## A crystal with a target surface energy among films with (11-20) faces

The question is which of 9 films with (11-20) faces has a surface energy within 0.080 J/m² of 1.536 J/m². Calculations with PET-OMAD-S in UPET are made for one candidate after another.

Earlier calculations give the mean nearest-neighbour distance of every candidate. These values are collected in the table below.

| candidate | crystal structure | film | mean nearest-neighbour distance (Å) |
|---|---|---|---|
| Zn3Te2Se(11-20) | P3m1 | 8.5 Å | 2.4950 |
| ZrMoP2(11-20) | P-6m2 | 6.6 Å | 2.4261 |
| PdTe(11-20) | NiAs type | 6.2 Å | 2.6664 |
| ScInN2(11-20) | P3m1 | 5.3 Å | 2.0444 |
| Ca2SbCl(11-20) | P3m1 | 6.9 Å | 2.7934 |
| KBiS2(11-20) | R-3m | 4.2 Å | 2.6669 |
| CaCdAsBr(11-20) | P-6m2 | 7.2 Å | 2.6900 |
| KLuS2(11-20) | R-3m | 8.0 Å | 2.6897 |
| SiC7(11-20) | P3m1 | 4.0 Å | 1.4820 |

Among films with (11-20) faces, a larger mean nearest-neighbour distance mostly goes with a lower surface energy, as earlier results show. The search uses this to choose the next candidate.

The first candidate is KBiS2(11-20). Its surface energy comes out as 0.269 J/m². Since the result is too low, ScInN2(11-20) is chosen next for its smaller mean nearest-neighbour distance of 2.0444 Å. It yields 1.549 J/m². This crystal is therefore the one that was sought.